**Screening crystals of two elements for a wanted Young's modulus**

Which of these 8 crystals of two elements has a Young's modulus of 134.1 GPa, to within 3.0 GPa? We work through them one at a time with WC in Quantum ESPRESSO 7.5. From earlier calculations we already know the volume per atom of every candidate. Here they are:

```
candidate    structure  volume per atom (Å³)
TiZn3       Cu3Au type                14.288
HgS        zinc blende                25.606
PbSe         rock salt                28.399
YSb          rock salt                28.656
LaS          rock salt                24.561
IrSi2         fluorite                15.353
ZrZn3       Cu3Au type                16.006
YN           rock salt                14.371
```

For crystals of two elements, earlier results show a Young's modulus that is mostly lower where the volume per atom is larger. We let this guide which candidate to try.

Our first calculation is for PbSe: 76.9 GPa.

Since we fell short, we look for a smaller volume per atom. LaS, at 24.561 Å³, gives 112.2 GPa.

That is too low, so next we take a crystal with a smaller volume per atom: ZrZn3, whose volume per atom is 16.006 Å³. It gives 134.8 GPa.

This is close enough to the target of 134.1 GPa, and the search ends with this crystal after three runs.